The task is to find which of 11 crystals that contain magnesium has a band gap of 0.6 eV, within 0.1 eV. The band gap is calculated with PBE+U in VASP 6.6.1, one candidate at a time. Before any calculation, we have the mean atomic mass of each candidate, as listed below.

\begin{tabular}{lrr}
\hline
candidate & structure & mean atomic mass (u) \\
\hline
MgZnTe2 & P3m1 & 86.2 \\
MgZnO2 & P3m1 & 30.4 \\
MgMnSe2 & P-4m2 & 59.3 \\
Mg2TeS & P-4m2 & 52.1 \\
MgZn2O3 & P3m1 & 33.8 \\
MgGeP2 & I-42d & 39.7 \\
MgZnO2 & P-4m2 & 30.4 \\
CsMgF3 & cubic perovskite & 42.8 \\
MgSe & zinc blende & 51.6 \\
MgPbS2 & P3m1 & 73.9 \\
MgPb2SeS2 & P3m1 & 97.0 \\
\hline
\end{tabular}

Within crystals that contain magnesium, earlier results show a higher mean atomic mass mostly paired with a smaller band gap, and this is what guides the choice here.

The first candidate is MgSe, whose band gap comes out as 2.5 eV. Since the value is too high, the next candidate is MgPbS2, with a higher mean atomic mass of 73.9 u. Its result is 1.2 eV. A linear estimate from the last two results places the target near a mean atomic mass of 84.2 u. The closest candidate left is MgZnTe2, with 86.2 u. It yields 1.5 eV. Against expectation, MgZnTe2 ends up further from the target. The mean atomic mass is a guide, not a law, and the search continues. To bring the value down, we move to a higher mean atomic mass and take MgPb2SeS2, at 97.0 u. The calculation gives 0.6 eV. With this, the crystal that matches the target of 0.6 eV has been found.